## Finding the biaxial strain in the (0001) plane at which AlBN2 (R3m) reaches a target mean nearest-neighbour distance

Calculations with PBEsol in Quantum ESPRESSO 7.5 were used to determine the biaxial strain in the (0001) plane at which AlBN2 (R3m) attains a mean nearest-neighbour distance of 1.6414 Å, within 0.0010 Å. Only the settings -1.6, -0.8, 0, +0.8 and +1.6 % are accessible in the present set of runs.

The first run, at +1.6 %, gives 1.6516 Å. At this stage the result was too high. It is known that stretching a crystal usually moves its atoms apart, so 0 % was chosen next, giving 1.6420 Å. No further settings were tried, as this value falls within the tolerance. The search thus required two runs.